The question is at which biaxial strain in the (001) plane the volume per atom of CaTe (rock salt) reaches 31.751 Å³, within 0.080 Å³. Calculations with PBE+D3(BJ) in VASP answer it. Runs can be carried out at -1, 0, +1 and +2 % and at no other settings.

The first run is at 0 %. It gives 31.157 Å³. The last value was too low. It is known that stretching a crystal usually gives it more volume. We therefore try +2 %. With this setting the result is 32.257 Å³. The last two runs define a straight line. That line meets the target at about +1.1 %. The next run is at the nearest available setting, +1 %, and gives 31.706 Å³. This is within the tolerance of the target. The search stops here.